We seek, among 10 point defects in crystals that contain titanium, one whose substitution energy is -0.48 eV within 0.10 eV, calculating the substitution energy of one candidate at a time with PET-OMAD-S in UPET. Earlier calculations give the following values of change in volume per atom for the candidates.

| candidate | crystal structure | defect | change in volume (%) |
|---|---|---|---|
| Hf3TiN4 | R-3m | S-doped, cell of 32 atoms | 3.128 |
| TiW2 | CdI2 type | Nb-doped, cell of 27 atoms | 0.413 |
| Ti2GaC | P6_3/mmc | Sn-doped, cell of 32 atoms | 1.105 |
| Ti4Si5Ge3 | C2 | Al-doped, cell of 36 atoms | 0.078 |
| Ti2GaN | P6_3/mmc | Al-doped, cell of 32 atoms | 0.222 |
| Ti3Al5 | Pmmm | Pb-doped, cell of 32 atoms | 1.579 |
| TiWCS | P-6m2 | Mo-doped, cell of 32 atoms | -0.075 |
| HfTi3Si4 | Pm | Sc-doped, cell of 32 atoms | 0.157 |
| Hf2Ti6CN7 | I4/mmm | Sn-doped, cell of 32 atoms | 2.199 |
| Ti4AlAsC2 | P-6m2 | Si-doped, cell of 32 atoms | -1.121 |

For point defects in crystals that contain titanium, earlier results indicate that change in volume per atom and substitution energy mostly rise together: a larger change in volume per atom usually means a higher substitution energy. The next candidate is picked on this basis. Run 1, Al-doped Ti4Si5Ge3: 0.22 eV. Too high, so a crystal with a smaller change in volume per atom is next: Mo-doped TiWCS, with change in volume per atom -0.075 %. It gives -0.55 eV. This meets the target of -0.48 eV, so the search ends with this crystal.